# Tuning the in-plane stress of Cd2SeS (P3m1) by biaxial strain in the (0001) plane

Calculations with PBEsol in Quantum ESPRESSO 7.5 are used to find the biaxial strain in the (0001) plane that gives Cd2SeS (P3m1) an in-plane stress of −0.654 GPa, with a tolerance of 0.090 GPa. Runs are available at -1, -0.5, +0.5 and +1 % and at no intermediate or further settings.

A first run at −0.5 % results in −0.450 GPa. The result so far is too high. Since more stretching needs more tensile stress, the next run used −1 %, which gave −0.911 GPa. The target of −0.654 GPa lies between the results for −1 % and −0.5 %, which are neighbouring settings, but neither result is within the tolerance. The closest is −0.5 %, with −0.450 GPa. A straight line between the two results reaches the target at about −0.72 %.